This section follows a search for the biaxial strain in the (001) plane that gives B2AsN (P-4m2) a volume per atom of 9.513 Å³, within 0.010 Å³, the volume per atom being calculated with HISS in the unnamed code. The search is confined to the settings 0, +0.5, +1 and +1.5 %, since these are the only ones at which a run can be made.

Starting at 0 %, one obtains 9.297 Å³.

It is known that stretching a crystal usually gives it more volume. With the current value too low, this fixes the side on which the search must continue, and the run with +0.5 % returned 9.369 Å³.

Drawing a straight line through the last two points, one expects the target near +1.50 %. The run at +1.5 %, the nearest setting to this, yields 9.515 Å³.

The value is within the tolerance, so the search stops at this point.